### BN (wurtzite): setting the lattice thermal conductivity at 300 K by adjusting the pressure

The question was at which pressure the lattice thermal conductivity at 300 K of BN (wurtzite) reaches 773.2 W/(m K), to within 5.0 W/(m K). I've tried to answer it with PBEsol calculations in Quantum ESPRESSO 7.5. Bear in mind that the only settings available for runs are 0, 3, 6 and 9 GPa.

The first run, at 0 GPa, gave 698.5 W/(m K).

The first run used a setting at one end of the range, and its result was too low. That leaves only the settings on one side, so I tried 6 GPa next, which gave 769.7 W/(m K).

That falls within the tolerance, so no further runs were needed.